AgCl (rock salt): adjusting the share of Cl replaced by Br to match a given volume per atom

The task: find the share of Cl replaced by Br at which AgCl (rock salt) has a volume per atom of 23.77 Å³, give or take 0.10 Å³. Each trial is a PBE calculation run in VASP. Keep in mind that results can be obtained for 0, 25, 50, 75 and 100 % only, so those are the settings we can check.

At 100 %, the first calculation gives 24.88 Å³. We began at one end of the range and got a value above the target. The search can only continue in one direction now. Trying 75 % gives 24.21 Å³.

From the last two results, a straight line suggests about 59 %. So we try 50 %, the nearest available setting. The result is 23.51 Å³. Here the search runs out of settings. Between the neighbours 50 % and 75 % the result passes through 23.77 Å³, but neither lands within the tolerance. We report 50 % as the closest, with 23.51 Å³, and note that a straight line between the two results meets the target at about 59 %.